The pressure is sought at which Zr2TiO6 (Immm) has a lattice parameter b of 5.0399 Å within 0.0030 Å. Each run is a rigid-ion Morse calculation in LAMMPS. The accessible settings are limited to 0, 2.5, 5, 7.5 and 10 GPa.

A first run at 0 GPa yields 5.0467 Å.

With the value too high and given that pressure usually shortens the lattice parameters, the next run uses 2.5 GPa. It gives 5.0317 Å. The search ends without a match. Settings 0 GPa and 2.5 GPa are neighbours whose results bracket 5.0399 Å, yet both fall outside the tolerance. Closest is 0 GPa, at 5.0467 Å, and a straight line between the two results meets the target near 1.1 GPa.